### Screening crystals that contain silicon by minimum direct gap

The target is a minimum direct gap of 1.64 eV, within 0.20 eV, and the candidates are 16 crystals that contain silicon. Calculations with r2SCAN in GPAW are run for one of them at a time. The crystal structures were relaxed beforehand with PBE.

The table below lists the known mean atomic mass of each candidate.

| candidate | structure | mean atomic mass (u) |
|---|---|---|
| HfSi3O8 | Immm | 32.6 |
| Si4Ge | Cm | 37.0 |
| Si4Ge5Sn | Cm | 59.4 |
| MgSiP2 | I-42d | 28.6 |
| SiGe2PbS5 | Cm | 60.1 |
| ZrSi3O8 | C222 | 25.3 |
| Si2SnCO8 | P3 | 26.2 |
| SiGe | R-3m | 50.4 |
| Si3Ge5 | P3m1 | 55.9 |
| Si5SnC6 | P31m | 27.6 |
| CdSiO3 | C2/m | 37.7 |
| HfSi4C5 | P3m1 | 35.1 |
| SiGeO4 | P6_3 | 27.5 |
| Si3Sn | P3m1 | 50.7 |
| SiO2 | C2 | 20.0 |
| MgZnSiGeO6 | R3 | 28.6 |

Earlier results for crystals that contain silicon show that those with a higher mean atomic mass mostly have a smaller minimum direct gap, and this guides the choice. Our first choice is Si5SnC6. The result is 2.83 eV. Too high. The next candidate, HfSi4C5, has a higher mean atomic mass of 35.1 u and gives 1.48 eV. That matches the target of 1.64 eV, so this crystal is the one sought.